For Ge3Sn (R3m), the density should come to 5.17 g/cm³, within 0.01 g/cm³, and the task is to find the biaxial strain in the (0001) plane that does this. Calculations are made with SevenNet-0 in SevenNet. The calculations can be set up at -1, -0.5, 0, +0.5 and +1 %, and at no other settings.

First run: at 0 %, the value is 5.19 g/cm³.

So far the result is too high. It is known that stretching a crystal usually lowers its density. That points to +0.5 % as the next setting, and it gives 5.17 g/cm³.

That is close enough to the target of 5.17 g/cm³, and the search stops after two runs.